### Mean nearest-neighbour distance of Rh (hcp) as a function of thickness of a film with (10-11) faces

Task: find the thickness of a film with (10-11) faces at which Rh (hcp) has a mean nearest-neighbour distance of 2.6511 Å, within 0.0040 Å. The runs use PBE in Quantum ESPRESSO. Runs are possible only at 4.2, 6.2, 8.3 and 10.4 Å.

The calculation at 8.3 Å comes first. It gives 2.6610 Å.
This is too high. One run does not show which way to go. So a second run is made at 6.2 Å. It gives 2.6503 Å.
This is within the tolerance of the target value. We stop here after two runs.